Using PBE+D3 in VASP, we calculate the effective electron mass of 9 crystals of four elements one by one until one reaches 0.389 mₑ within 0.010 mₑ. All calculations use structures relaxed with PBE+D3(BJ).

Known band gap of the candidates, from earlier calculations:

<table>
<tr><th>candidate</th><th>band gap (eV)</th></tr>
<tr><td>GaInSeS (P3m1)</td><td>0.69</td></tr>
<tr><td>Bi3SbS4Br4 (Pm)</td><td>1.74</td></tr>
<tr><td>LiAuICl (Pmm2)</td><td>1.27</td></tr>
<tr><td>BiSb3S4Br4 (Pm)</td><td>1.59</td></tr>
<tr><td>GaIn3SeS3 (Pm)</td><td>0.70</td></tr>
<tr><td>In8TeSe6S (R3m)</td><td>0.33</td></tr>
<tr><td>ZnCd2SnO4 (Pmm2)</td><td>0.88</td></tr>
<tr><td>ZnCd3Br2Cl6 (P3m1)</td><td>2.87</td></tr>
<tr><td>Zn3CdBr2Cl6 (P3m1)</td><td>3.11</td></tr>
</table>

In earlier results for crystals of four elements, the effective electron mass is mostly larger where the band gap is larger. This is used to pick candidates.

1. Run 1, In8TeSe6S: 0.074 mₑ.
2. Too low. We move to a larger band gap and take BiSb3S4Br4 (1.59 eV), which gives 0.382 mₑ.

With the target, 0.389 mₑ, met, this is the crystal sought. The search ends after two runs.